# A wanted band gap for AlGa2P3 (I-4m2): finding the right pressure

For AlGa2P3 (I-4m2), a band gap of 1.625 eV is wanted, with a tolerance of 0.009 eV. The pressure is changed from run to run, and the band gap is calculated each time with PBE in VASP. For this question, the settings at which runs can be carried out are 0, 2, 4 and 8 GPa, and no others.

First, the calculation is run at 4 GPa, giving 1.580 eV. Since the value is too low and the right direction is not yet known, a second run is made at 2 GPa. This gives 1.627 eV. This is within the tolerance, so the search is complete. For exactly 1.625 eV, a setting of about 2.09 GPa would be needed, if the runs are interpolated.